### Selecting one of the crystals that contain tantalum by its minimum direct gap

The question here is which of 14 crystals that contain tantalum has a minimum direct gap of 2.2 eV, to within 0.1 eV. I calculated the minimum direct gap of the candidates one after another with revPBE, using GPAW. All calculations start from structures that I relaxed previously with PBEsol. The mean atomic mass of each candidate is already known and is listed in the table below.

| candidate | structure | mean atomic mass (u) |
|---|---|---|
| TaSbO5 | I4mm | 54.67 |
| KLiTa2Se6 | R3 | 88.18 |
| TaNbAl2S8 | C2 | 48.69 |
| ScTa2AlO8 | P2 | 46.82 |
| Li2TaNbO6 | R3 | 38.37 |
| TaNbN2 | Imm2 | 75.47 |
| TaAlO4 | P-4m2 | 45.32 |
| Ba2TaGaN4 | P4mm | 72.67 |
| Ta3N5 | Cmcm | 76.61 |
| ScTaO4 | P-4m2 | 48.32 |
| TaGaPb2N4 | P4mm | 90.14 |
| LuTaO4 | P-4m2 | 69.99 |
| Ta2O5 | C2/m | 63.13 |
| TaVO5 | I4mm | 44.56 |

Within crystals that contain tantalum, earlier calculations show that the minimum direct gap mostly moves against the mean atomic mass, such that a higher mean atomic mass means a smaller minimum direct gap. The search followed this trend.

My first calculation was for Ba2TaGaN4, giving 0.8 eV. With the result too low, I selected TaSbO5, which has a lower mean atomic mass of 54.67 u. It yielded 2.1 eV. This agrees with 2.2 eV within the tolerance, so no further candidates needed to be examined.